**Finding a crystal with a given density among crystals of the NiAs type**

Among 11 crystals of the NiAs type, we looked for one with a density of 12.74 g/cm³, allowing 0.40 g/cm³, and evaluated the candidates one by one with r2SCAN-L in VASP.

For each candidate the mean atomic mass was known beforehand, as the table shows.

| candidate | mean atomic mass (u) |
|---|---|
| MoP | 63.46 |
| CrP | 41.48 |
| AuPb | 202.08 |
| AlSb | 74.37 |
| AuBi | 202.97 |
| AlP | 28.98 |
| AuSi | 112.53 |
| MgS | 28.18 |
| AuSn | 157.84 |
| PdTe | 117.01 |
| NbN | 53.46 |

Among crystals of the NiAs type, a higher mean atomic mass has mostly gone with a higher density in earlier results, and this guides which candidate to try.

Starting with PdTe, we obtain 8.79 g/cm³.

Too low, so a higher mean atomic mass was needed next. AuPb, with a mean atomic mass of 202.08 u, yields 12.77 g/cm³.

The result falls within the tolerance, so this is the crystal the search was looking for.